Which of the films with (11-20) faces that contain arsenic has the wanted electron affinity

Which of 14 films with (11-20) faces that contain arsenic has an electron affinity of 4.12 eV, within 0.06 eV? We calculate the electron affinity with HSE06 in VASP 6.6.1, one candidate at a time. A relaxation with LDA precedes these calculations and supplies the structures.

Earlier calculations provide the following values of the band gap for the candidates.

```
candidate          crystal structure                    film  band gap (eV)
AlGaSbAs(11-20)                 P3m1                   8.3 Å           1.63
GaAlAs2(11-20)                   R3m                  10.0 Å           1.36
Al3GaAsP3(11-20)                 R3m                   3.9 Å           2.80
GaInAsP(11-20)                   R3m                   6.1 Å           0.88
AlBAs2(11-20)                    R3m                  16.4 Å           0.80
Ga4SbAsP2(11-20)                   –  8 Å, As at the surface           1.59
Zn2AsBr(11-20)                   R3m                   4.1 Å           3.29
In3AsP2(11-20)                  P3m1                   6.3 Å           1.06
Al2SbAs(11-20)                   R3m                  18.7 Å           1.13
CaBe2As2(11-20)                P-3m1                   9.5 Å           1.60
AlInAsP(11-20)                   R3m                   4.0 Å           2.59
Al2BiAs(11-20)                   R3m                   8.4 Å           1.21
AlGa4As3P2(11-20)                R3m                   7.8 Å           1.70
AlB3As2P2(11-20)                 R3m                   8.5 Å           1.11
```

Among films with (11-20) faces that contain arsenic, a larger band gap mostly goes with a smaller electron affinity, as earlier results show. The search uses this to choose its candidates. The first candidate, AlGaSbAs(11-20), gives 3.76 eV. The result lies below the target. We therefore turn to Al2SbAs(11-20), whose band gap of 1.13 eV is smaller, and obtain 4.14 eV. This value meets the target of 4.12 eV, so the search has found its crystal.